For TaN (WC type), we search for the share of Ta replaced by V at which the lattice parameter a equals 2.922 Å within 0.010 Å. All runs use PBEsol in the unnamed code. The set of possible settings consists of 0, 33.3, 66.7 and 100 % and nothing in between.

At 33.3 %, the first calculation yields 2.868 Å. The result lies below the target. To find the direction, we run at 66.7 %, which yields 2.798 Å. A straight line through the last two runs reaches the target at about 8 %. The nearest available setting, 0 %, gives 2.924 Å. This matches the target 2.922 Å within the tolerance, so no further run is needed. The search uses three runs.

The table lists every run described above, in the order in which we make them.

| share replaced (%) | a (Å) |
|---|---|
| 33.3 | 2.868 |
| 66.7 | 2.798 |
| 0 | 2.924 |